At what biaxial strain in the (0001) plane does AlInSbP (R3m) reach a density of 4.75 g/cm³, within 0.01 g/cm³? I worked it out with LDA calculations in VASP 6.6.1. My runs are limited to -2, -1, 0, +1 and +2 %, with nothing in between.

I started at +1 % and got 4.56 g/cm³. At this point the value is too low. Since stretching a crystal usually lowers its density, I moved to 0 %, which gave 4.62 g/cm³.

A straight line through the last two runs reaches the target at about −2.2 %. The nearest setting I can use is −2 %, which gives 4.75 g/cm³. That meets the target within the tolerance, after three runs.